The aim is the strain along [100] under uniaxial stress at which CuAg5Sn2 (Pmm2) has a transverse strain of 0.448 % (tolerance 0.090 %). Runs were done with PET-MAD-S 1.6 in UPET. Only -2.4, -1.2, +1.2 and +2.4 % can be run, and nothing in between.

First run, at +1.2 %: -0.433 %. The value so far is too low. Since a crystal that is stretched in one direction usually shrinks across it, the next setting to try is -2.4 %, which gives 0.937 %. The last two runs, joined by a straight line, reach the target at roughly -1.1 %. At -1.2 %, the nearest possible setting, the result is 0.465 %. This meets the target within the tolerance. Total: three runs.